For HfSiC2 (R3m), the surface energy depends on the thickness of a film with (11-20) faces. Runs with PET-MAD-S 1.6 in UPET find the thickness of a film with (11-20) faces that gives 1.529 J/m², within 0.020 J/m². Only the settings 5, 6.6, 8.3 and 9.9 Å can be computed.

Start at 8.3 Å. The run gives 1.628 J/m². The result lies above the target. A second run at 5 Å is needed to find the direction. It gives 1.874 J/m². The direction was wrong. The next run is at 9.9 Å. Result: 1.533 J/m². This lies within the tolerance. The search is complete after three runs.